Question: which of the 11 crystals of three elements has a minimum direct gap of 0.858 eV, within 0.100 eV? I calculate the minimum direct gap with r2SCAN in GPAW 26.7.0, one candidate at a time. Before these calculations I had relaxed all crystal structures with LDA. The mean atomic mass is already known for every candidate:

```
candidate  structure  mean atomic mass (u)
InAlN2           R3m                    42
ScInN2          R-3m                    47
HfTiC2        P6_3mc                    63
LiAgCl2     I4_1/amd                    46
NaTlF4          R-3m                    51
In3AsP2         P3m1                    80
GaAlN2         P-4m2                    31
GeSnTe2           Cm                   112
GaBP2            R3m                    36
Li8SiO6       P6_3cm                    12
ScGaN2          R-3m                    36
```

I go by a trend from earlier results for crystals of three elements: the ones with a higher mean atomic mass mostly have a smaller minimum direct gap. The first crystal I calculate is GaAlN2, with a minimum direct gap of 3.668 eV. The result is too high. Next is In3AsP2, with a mean atomic mass of 80 u, which is higher. It gives 0.814 eV. This is the crystal I was looking for, and the search ends after two runs.